Can one of 13 crystals of space group Cm reach a band gap of 0.34 eV? A match within 0.06 eV counts. We test candidates one after another with PBEsol, run in Quantum ESPRESSO 7.5.

Here are the candidates with their mean atomic mass, which is already known.

| candidate | mean atomic mass (u) |
|---|---|
| Tl2Cu2Br3Cl3 | 88.2 |
| AlGa2BP4 | 37.6 |
| Ga3In3As2P4 | 68.9 |
| Li7AgO4 | 18.4 |
| Ga7AsP6 | 53.5 |
| Cd5PbTeSe5 | 107.6 |
| In4SbP2N | 82.1 |
| Ti4Ni2WMoSi8 | 50.8 |
| AlGa4InAs5P | 68.9 |
| YAl2Ga2InN6 | 40.1 |
| Ga3SbAs2P2 | 67.8 |
| Cu2GeSe3 | 72.8 |
| FeCoPd4 | 90.1 |

A rule of thumb guides the next pick. In earlier results for crystals of space group Cm, those with a higher mean atomic mass mostly have a smaller band gap. Ga7AsP6 comes first. It gives 1.39 eV. That is too high. So the next crystal should have a higher mean atomic mass. We pick Tl2Cu2Br3Cl3, with 88.2 u. It gives 0.00 eV. Fitting a straight line to the last two results gives a mean atomic mass of about 79.7 u. So In4SbP2N is next, at 82.1 u. Its result is 0.00 eV. That is too low. So the next crystal should have a lower mean atomic mass. We pick Ga3In3As2P4, with 68.9 u. It gives 0.32 eV. This crystal is the one that was sought, and the search stops.